Finding the biaxial strain in the (0001) plane that gives GaIn3As4 (R3m) a chosen mean nearest-neighbour distance

The task is to find the biaxial strain in the (0001) plane at which GaIn3As4 (R3m) has a mean nearest-neighbour distance of 2.555 Å, give or take 0.001 Å. We use PBEsol in the unnamed code and try one setting after another. Only -0.8, 0, +0.8 and +1.6 % are available as settings for the runs, and any answer must be chosen from among them.

Our first calculation, at 0 %, yields 2.564 Å. Because the current value is too high, we need to push it the other way. Here a basic physical fact helps: stretching a crystal usually moves its atoms apart. Following it, we choose -0.8 % and obtain 2.555 Å. The result lies within the tolerance, which means the search is finished. Reaching 2.555 Å took two runs.